Question: at which pressure does the lattice parameter a of WMoBr2N2 (P-6m2) reach 2.926 Å, within 0.005 Å? Calculations with PBE+D3(BJ) in VASP 6.6.1 are used to find out. The available settings are 0, 5, 10, 15 and 20 GPa, and no others can be run.

Starting at 0 GPa, the calculation gives 3.033 Å.

So far the value is too high. Known from physics: pressure usually shortens the lattice parameters. Next run uses 10 GPa and gives 2.973 Å.

A straight line through the last two runs reaches the target at about 17.8 GPa. The nearest available setting is 20 GPa, which gives 2.928 Å.

Target reached, and the search ends after three runs.